## Tuning the electron affinity of Si (diamond) by thickness of a hydrogen-capped film with (111) faces

The aim is to find the thickness of a hydrogen-capped film with (111) faces that brings the electron affinity of Si (diamond) to 3.931 eV, within 0.020 eV. Each run is a PBEsol calculation in VASP 6.6.1. For reference, the available settings are 6.3, 9.4, 12.5 and 15.7 Å, and no others.

At 6.3 Å, the first calculation yields 3.580 eV. Since the first run already used the outermost setting and fell short, only one side of the range is left to try. With 12.5 Å, the value comes out at 3.875 eV. The target is still ahead in the same direction. A run at 15.7 Å gives 3.930 eV. The result meets the target within the tolerance, which ends the search after three runs.